# Finding the biaxial strain in the (10-10) plane at which Ni4CuAgSn2 (R-3m) reaches a target in-plane stress

Calculations with PBE in VASP 6.6.1 are used to locate the biaxial strain in the (10-10) plane at which Ni4CuAgSn2 (R-3m) has an in-plane stress of 1.9 GPa, within 0.2 GPa. Calculations are available only at -1.5, -0.75, +0.75 and +1.5 %.

The first run, at -0.75 %, gives -1.0 GPa. So far the value is too low. It is known that more stretching needs more tensile stress. The next run accordingly used +1.5 % and obtained 1.9 GPa. With this result inside the tolerance, the search is complete.